### Ba2NF (P-3m1): effective hole mass against biaxial strain in the (0001) plane

We look for the biaxial strain in the (0001) plane at which Ba2NF (P-3m1) has an effective hole mass of 3.025 mₑ. A deviation of up to 0.030 mₑ is accepted. Each run is a PW91 calculation with FLEUR. We did not relax the structures again here. They had already been relaxed with PBE. Runs can be done at 0, +1.5, +3 and +4.5 % and nowhere else. Any answer has to come from one of these settings.

Run 1 is at 0 % and gives 2.374 mₑ.

Run one sat at the edge of the available settings. The value it gave was too low. So the search can only move one way from here. Next up is +1.5 %, which gives 2.554 mₑ.

A straight line through the last two runs reaches the target at about +5.4 %. The nearest available setting is +4.5 %, which gives 3.023 mₑ.

The result falls within the tolerance. The search is done, with three runs in total.